## Matching a required maximum gap near the Fermi level within a set of antimony-doped crystals

The search covers 10 antimony-doped crystals and stops at one whose maximum gap near the Fermi level is 0.43 eV, within 0.05 eV. Calculations use PBE in GPAW 26.7.0, one candidate per run.

The following table lists the change in volume per atom for each candidate, taken from earlier calculations.

```
candidate,crystal structure,defect,change in volume (%)
Pb2SeS,R-3m,"Sb-doped, cell of 28 atoms",0.104
CdF2,fluorite,"Sb-doped, cell of 24 atoms",3.540
SiGe5N8,I-4,"Sb-doped, cell of 28 atoms",3.748
Mg2SiSnN4,I-4,"Sb-doped, cell of 32 atoms",4.251
Ge2SnTe2Se,P3m1,"Sb-doped, cell of 24 atoms",1.646
MgPb2SeS2,Immm,"Sb-doped, cell of 30 atoms",1.420
Al3AsP2,P3m1,"Sb-doped, cell of 48 atoms",1.540
Ba2NaLiAs2,P-62m,"Sb-doped, cell of 36 atoms",1.550
Ge3TeSeS,Cm,"Sb-doped, cell of 24 atoms",0.289
GeSnTeSe,R3m,"Sb-doped, cell of 28 atoms",-1.861
```

Earlier results for antimony-doped crystals show that those with a larger change in volume per atom mostly have a larger maximum gap near the Fermi level. The search uses this to choose the next candidate. For Sb-doped CdF2, the first candidate, the result is 2.51 eV. To lower the result, the search moves to a smaller change in volume per atom, choosing Sb-doped GeSnTeSe (-1.861 %). Its result is 0.41 eV. This crystal is the one that was looked for, and the search ends after two runs.